**Finding the pressure at which K2TaNbO6 (Fm-3m) reaches a target volume per atom**

Calculations with LDA in Quantum ESPRESSO 7.5 were used to determine the pressure at which K2TaNbO6 (Fm-3m) attains a volume per atom of 12.085 Å³, within 0.020 Å³. Only the settings 0, 2.5, 5 and 7.5 GPa are accessible in the present set of runs.

Starting from 0 GPa, we obtain 12.369 Å³.

At this stage the result was too high. It is known that pressure lowers the volume per atom, so 5 GPa was chosen next, giving 12.095 Å³. Since this result is within the tolerance, no further runs were needed. In total, the search took two runs.